**Which pressure gives CO2 (P3_221) the wanted minimum optical phonon frequency**

We search for the pressure that brings the minimum optical phonon frequency of CO2 (P3_221) to 198.0 cm⁻¹, with a tolerance of 0.8 cm⁻¹. Each run uses PBEsol in VASP 6.6.1. The choice of settings is limited to 0, 2.5, 5, 7.5 and 10 GPa.

We start at 2.5 GPa and obtain 202.3 cm⁻¹. Since the value is too high and the direction is unknown, we try 0 GPa. This gives 197.7 cm⁻¹. The result lies within the tolerance, and the target of 198.0 cm⁻¹ is met after two runs. An interpolation between the runs places exactly 198.0 cm⁻¹ at about 0.16 GPa.